Which of the crystals that contain oxygen has the band gap we want?

Using r2SCAN in GPAW 26.7.0, I calculate the band gap of 14 crystals that contain oxygen one by one until one comes to 1.252 eV, within 0.100 eV.

Before starting, I list the formation energy of the candidates, which earlier calculations have already provided.

| candidate | structure | formation energy (eV/atom) |
|---|---|---|
| Sc2HfGeO7 | Cm | -3.2104 |
| YAlO3 | cubic perovskite | -3.4989 |
| ZrO2 | P2_1/c | -3.7690 |
| Zr3Hf2O10 | C2/m | -3.7145 |
| CaTiMoO6 | P312 | -2.8342 |
| LaY5Al2O12 | Cm | -3.7175 |
| TiSi3O8 | P3m1 | -2.9465 |
| CaV2O6 | C2/m | -2.7864 |
| SiSb2O7 | P6_3/m | -1.6514 |
| SrCaHfSnO6 | F-43m | -2.9862 |
| ZnSiO3 | Cm | -2.1413 |
| La3Al2FeO9 | Cmmm | -3.2736 |
| AlInCu2O4 | C2/m | -1.7231 |
| ZnPb2O3 | C2/m | -1.2403 |

To pick candidates, I rely on what earlier results show for crystals that contain oxygen: those with a higher formation energy mostly have a smaller band gap. My first calculation is for YAlO3, which gives 3.402 eV. Since the value is too high, I move to CaV2O6, whose formation energy is higher at -2.7864 eV/atom. The result is 3.161 eV. The result is above the target. I therefore choose AlInCu2O4, with a higher formation energy of -1.7231 eV/atom, and get 1.263 eV. That fits 1.252 eV within the tolerance, and the search ends after three runs.